The aim is to find, among 13 crystals of space group Cmc2_1, one whose formation energy is −2.37 eV/atom to within 0.10 eV/atom. Each candidate is calculated in turn with PBE, using SIESTA.

For each candidate, the mean nearest-neighbour distance from earlier calculations is as follows.

```
candidate  mean nearest-neighbour distance (Å)
PdPt2Se3                                  2.62
Ni4Si3Ge                                  2.31
LaAsO4                                    1.93
AlGa2P3                                   2.39
Sc2TiO5                                   1.97
TaBiO4                                    2.03
Pd4Si3Ge                                  2.49
ScZr2HfN                                  2.39
PdPt2S3                                   2.34
MgCu2O3                                   1.97
LaTaN2F2                                  2.10
K2S3                                      2.55
ScTaO4                                    1.96
```

For crystals of space group Cmc2_1, earlier calculations suggest that the mean nearest-neighbour distance and the formation energy tend to rise together: a larger mean nearest-neighbour distance mostly means a higher formation energy. That guides which candidate to try.

Our first calculation is for ScZr2HfN and gives −0.80 eV/atom. The result is too high, so the next mean nearest-neighbour distance should be smaller. TaBiO4 has 2.03 Å. It gives −2.33 eV/atom. That matches the target of −2.37 eV/atom, and the search ends after two runs.